I looked for the pressure at which Li (bcc) has a Fermi velocity of 8.273 ×10⁵ m/s, within 0.007 ×10⁵ m/s. The runs used PBEsol in Quantum ESPRESSO 7.5. The calculations can only be done at 0, 1, 2 and 3 GPa, so those are the values to pick from.

First I tried 0 GPa. The result was 8.373 ×10⁵ m/s. The first run used a setting at one end of the range, and its value was too high. So only settings on one side are left. Next I tried 2 GPa. It gives 8.274 ×10⁵ m/s. This lies within the tolerance of the target. The search took two runs.